The aim is to find the pressure at which the lattice parameter a of NbN (rock salt) comes to 4.453 Å, within 0.001 Å. Calculations with PBE in VASP 6.6.1 are used for this. The available settings are limited to 0, 1.5, 3 and 4.5 GPa, and no runs can be made at other values.

A first run is made at 3 GPa. It gives 4.439 Å. The value obtained is too low. Physically, pressure usually shortens the lattice parameters. The search accordingly proceeds to 1.5 GPa, with a result of 4.446 Å. A straight line through the last two runs reaches the target at about 0.0 GPa. The nearest setting available is 0 GPa, which gives 4.453 Å. The run at 0 GPa gives 4.453 Å, which meets the target. Three runs were needed in total.

The runs described above are tabulated here in chronological order.

| pressure (GPa) | a (Å) |
|---|---|
| 3 | 4.439 |
| 1.5 | 4.446 |
| 0 | 4.453 |